The task is to find which of 15 films that contain cadmium has an ionisation energy of 4.82 eV, within 0.07 eV. The ionisation energy is calculated for one candidate at a time, with HSE06 in VASP. All structures had first been relaxed with r2SCAN. Each candidate already has a calculated band gap. The values are as follows.

\begin{tabular}{lrrr}
\hline
candidate & crystal structure & film & band gap (eV) \\
\hline
Cd2TeS(11-20) & R3m & 6.5 Å & 2.4 \\
Cd4Te2SeS(11-20) & R3m & 8.8 Å & 2.2 \\
In4CdP4Se(11-20) & R3m & 6.3 Å & 1.4 \\
CdHgSeS(11-20) & P3m1 & 8.5 Å & 2.1 \\
BaCdPF(100) & P4/nmm & 8.7 Å & 1.8 \\
CdHgTeS(11-20) & P3m1 & 4.4 Å & 2.7 \\
CaCd2P2(11-20) & P-3m1 & 8.5 Å & 1.4 \\
CdSiSbN(11-20) & P3m1 & 5.9 Å & 1.5 \\
CdO(001) & rock salt & 14.1 Å & 1.0 \\
ZnCd4Te4Se(11-20) & R3m & 4.5 Å & 2.8 \\
Cd3SeS2(010) & Imm2 & 12.6 Å & 2.2 \\
CdPb4Te5(110) & I4/m & 7.1 Å & 1.5 \\
CdPb4Te4S(11-20) & R3m & 6.6 Å & 0.8 \\
Cd2HgTe2Se(11-20) & P3m1 & 9.0 Å & 1.8 \\
Zn2CdHg3Te6(010) & Cm & 20.1 Å & 1.3 \\
\hline
\end{tabular}

Among films that contain cadmium, a larger band gap mostly goes with a higher ionisation energy. Earlier results show this. The choice of candidate follows from it.

A first calculation for Cd4Te2SeS(11-20) gives 6.03 eV.

The result is above the target. So a crystal with a smaller band gap comes next: Zn2CdHg3Te6(010), at 1.3 eV. It yields 5.42 eV.

That is too high. The next candidate has a smaller band gap. It is CdPb4Te4S(11-20), with a band gap of 0.8 eV. It gives 4.87 eV.

The match is found. The search ends here, after three runs.